The task was to find the biaxial strain in the (001) plane at which the minimum direct gap of RbBr (rock salt) reached 6.730 eV, within 0.007 eV. This was determined with G0W0@PBE calculations in ABINIT 10.8.3. All calculations used structures previously relaxed at the PBEsol level. The calculations could be set up at -1, 0, +1 and +2 % and at no other settings.

The first run, at 0 %, gave 6.750 eV. This was too high. With only one run, the direction was not yet known, so a second run was made at +1 %. It gave 6.715 eV. The search was closed with no setting inside the tolerance. Results for 0 % and +1 %, which were neighbours in the available set, lay on either side of 6.730 eV. +1 % gave the closer value, 6.715 eV. A straight-line fit between them reached the target at approximately +0.6 %.